## Which of the crystals that contain hydrogen has the wanted density?

We look for a density of 1.45 g/cm³, to within 0.20 g/cm³, among 9 crystals that contain hydrogen, calculating the candidates one by one with PBE in VASP.

The mean atomic mass needs no new calculation. The values for all candidates are these:

```
candidate  structure  mean atomic mass (u)
Mg8Si4H         Cmmm                    24
NaH             C2/m                    12
BeH             Pnma                     5
TaH          WC type                    91
MoH6           Fm-3m                    15
LiH5            P6mm                     2
Ge3BiH4        Pm-3m                    54
NiH3           P-31m                    15
MgH2            Immm                     9
```

To choose the next candidate, we rely on a trend seen in earlier results for crystals that contain hydrogen: a higher mean atomic mass mostly comes with a higher density.

NiH3 goes first, with a density of 3.29 g/cm³. Too high, so we move to a lower mean atomic mass and try LiH5 (2 u). Its result is 0.52 g/cm³. From the last two results, a straight line reaches the target at a mean atomic mass of about 6 u. We take BeH (5 u), the nearest remaining candidate, and get 1.23 g/cm³. The result is below the target, so we pick a crystal with a higher mean atomic mass. MgH2, at 9 u, gives 1.63 g/cm³. So this is the crystal in question, and no further candidates need to be checked.